The search determines the biaxial strain in the (100) plane at which the mean nearest-neighbour distance of YSc4Al2N7 (I4mm) reaches 2.1109 Å to within 0.0010 Å, using PBE calculations in VASP 6.6.1. Results are available solely for -2.4, -1.6, -0.8 and 0 %.

Initially, at −0.8 %, the value is 2.1034 Å.

The value so far is too low. Since stretching a crystal usually moves its atoms apart, the next run uses 0 %, which gives 2.1104 Å. The result matches the target of 2.1109 Å within the tolerance, so the search ends after two runs.